I wanted to find out which of 9 crystals of space group Cm that contain arsenic had a minimum direct gap of 1.212 eV, within 0.060 eV. The candidates were calculated one at a time with HSE06@PBE in GPAW 26.7.0. The crystal structures used here had been relaxed beforehand with r2SCAN.

The known mean atomic mass of the candidates is listed in the next table.

\begin{tabular}{lr}
\hline
candidate & mean atomic mass (u) \\
\hline
Cs4As3Cl3 & 86.28 \\
Al6AsP5 & 32.64 \\
Al5AsP4 & 33.37 \\
Ga5As4P & 67.93 \\
Al5In2As6P & 60.36 \\
AlGaIn3As3P2 & 72.79 \\
AlGa3InAs4P & 68.16 \\
AlIn3AsP3 & 67.41 \\
Al2GaBAs4 & 54.27 \\
\hline
\end{tabular}

Since earlier results for crystals of space group Cm that contain arsenic mostly paired a higher mean atomic mass with a smaller minimum direct gap, this was used to decide which candidate to try.

The search began with Cs4As3Cl3. Its minimum direct gap came out as 1.026 eV. This was too low, so a crystal with a lower mean atomic mass was chosen next: AlGaIn3As3P2, whose mean atomic mass was 72.79 u. It gave 1.123 eV. A straight line through the last two results put the target at a mean atomic mass of about 60.41 u. Of the remaining candidates, Al5In2As6P came closest, with 60.36 u, and it gave 1.933 eV. The last two results, joined by a straight line, pointed to a mean atomic mass of about 71.42 u. The next candidate was therefore AlGa3InAs4P, with 68.16 u, and it gave 1.273 eV. After four runs, the search ended without a match. Based on the results so far and the rule that guided the search, the wanted crystal should have had a mean atomic mass between 68.16 u and 72.79 u, but none of the untried candidates fell in that range. The closest result was that of AlGa3InAs4P, at 1.273 eV.